Which of 10 crystals of space group P312 reaches an elastic constant C12 of 41 GPa, within 3 GPa? We answer this with SevenNet-l3i5 in SevenNet, calculating one candidate at a time.

The table below shows the formation energy of each candidate, as found in earlier calculations.

```
candidate	formation energy (eV/atom)
GaBiTeO6	-1.36
LaTiAsO6	-2.54
NbAl10W	-0.21
MnZnTe2	-0.12
Al10WMo	-0.23
CrAl10W	-0.17
LaTiBiO6	-2.33
TaAl10W	-0.19
Mn3ZnCd2Te6	-0.15
MnCdTe2	-0.19
```

In earlier results, crystals of space group P312 whose formation energy is higher mostly show an elastic constant C12 that is lower. The choice of candidates relies on this.

1. We start with Mn3ZnCd2Te6, whose elastic constant C12 comes out as 49 GPa.
2. To bring the value down, the next candidate is MnZnTe2, with a higher formation energy of -0.12 eV/atom. It gives 42 GPa.

That matches the target of 41 GPa within the tolerance, and the search ends after two runs.